This search concerns ZrH2 (I4/mmm). We want the pressure at which its mean nearest-neighbour distance is 2.0316 Å, within 0.0060 Å. All runs use PBE in VASP. Only the settings 0, 4, 8 and 16 GPa can be used for the runs.

The search starts at 0 GPa, with a result of 2.0841 Å. With 8 GPa we get 2.0481 Å. We chose this setting because the last value was too high and pressure usually brings the atoms closer together. The step helped, but not enough. The next run is further on, at 16 GPa. It gives 2.0187 Å. We stop here. The target of 2.0316 Å lies between the values from 8 GPa and 16 GPa, and no setting lies between them. Both values are outside the tolerance. 16 GPa comes closest with 2.0187 Å. Interpolation gives an estimate of about 12.5 GPa.